Question: which of 11 films with (001) faces that contain oxygen has an electron affinity of 2.9 eV, within 0.1 eV? Method: WC in GPAW, one candidate per run. Structures were relaxed beforehand with PBEsol.

The table lists the band gap of each candidate, taken from earlier calculations.

```
candidate	crystal structure	film	band gap (eV)
SiO2(001)	P4_12_12	8.8 Å	3.7
AgAsO2(001)	C2	6.3 Å	2.2
Ti3Se2O4(001)	–	7 Å, Se at the surface	0.5
BaSnPbO4(001)	–	13 Å, Pb at the surface	2.3
HfO2(001)	rutile	8.0 Å	3.3
ZnO(001)	rock salt	8.5 Å	0.8
SnO2(001)	rutile	8.0 Å	0.6
TiO2(001)	–	7 Å, O at the surface	1.4
MgZnO2(001)	–	11 Å, Zn at the surface	1.4
YNbO4(001)	P2/c	10.5 Å	3.5
Ti3S2O4(001)	–	7 Å, S at the surface	1.0
```

Among films with (001) faces that contain oxygen, those with a larger band gap mostly have a smaller electron affinity. The search uses this as a guide.

The search starts with Ti3Se2O4(001). The result is 5.6 eV. Too high. HfO2(001) is chosen next for its larger band gap of 3.3 eV. The result is 1.9 eV. A linear estimate from the last two results gives a band gap of about 2.5 eV. The closest remaining candidate is BaSnPbO4(001), at 2.3 eV. The result is 2.9 eV. This crystal is the match. The search took three runs.